For ZrHfGe2O8 (I-4), the band gap should reach 3.999 eV, within 0.010 eV. The task is to find the biaxial strain in the (001) plane at which this happens. Each run is a PBE calculation in VASP. We were limited to runs at -0.8, 0, +0.8 and +1.6 %.

The search begins at 0 %. Here the result is 3.908 eV.

So far the value is too low. A single run cannot show the direction. The next run is at −0.8 %. It gives 3.993 eV. The result matches 3.999 eV within the tolerance. So the search stops after two runs.